Using PBE in Quantum ESPRESSO, we look for the biaxial strain in the (001) plane that brings the strain normal to the plane of Pt2NCl (P-4m2) to 0.7 %, allowing a tolerance of 0.2 %. No settings other than -1.6, -0.8, +0.8 and +1.6 % were considered in the runs.

The first run, at +1.6 %, gives −1.6 %. The current value is too low, and the physics offers a clear guide here: a crystal that is stretched in a plane usually gets thinner across it. Following this, the search turns to +0.8 %, where the value is −0.8 %. The last two runs, joined by a straight line, point to roughly −0.70 %. At −0.8 %, the closest setting available, the value is 0.8 %. The value falls within the tolerance, and the search stops here, having used three runs.